### Selecting one of the crystals of two elements by its band gap

The question is which of 11 crystals of two elements has a band gap of 3.18 eV, within 0.20 eV. The band gap was calculated for one candidate at a time, with HSE03 in VASP 6.6.1.

The mean atomic mass of each candidate is already known and is listed below.

| candidate | structure | mean atomic mass (u) |
|---|---|---|
| K2Se | antifluorite | 52.4 |
| AgI | rock salt | 117.4 |
| MgS | wurtzite | 28.2 |
| NaF | rock salt | 21.0 |
| CaO | rock salt | 28.0 |
| AlN | zinc blende | 20.5 |
| MgS | zinc blende | 28.2 |
| BeS | zinc blende | 20.5 |
| BAs | zinc blende | 42.9 |
| SiO2 | I-42d | 20.0 |
| K2S | antifluorite | 36.8 |

Earlier results for crystals of two elements show that those with a higher mean atomic mass mostly have a smaller band gap, and this is used to guide the choice of candidates. Starting with BAs, the result is 1.78 eV. The value is too low. Moving to a lower mean atomic mass, the next candidate was NaF, with 21.0 u, and it gave 8.15 eV. A linear estimate from the last two points places the target near a mean atomic mass of 38.1 u. The closest remaining candidate is K2S, at 36.8 u, which yielded 3.09 eV. This is the crystal in question, and the search ends after three runs.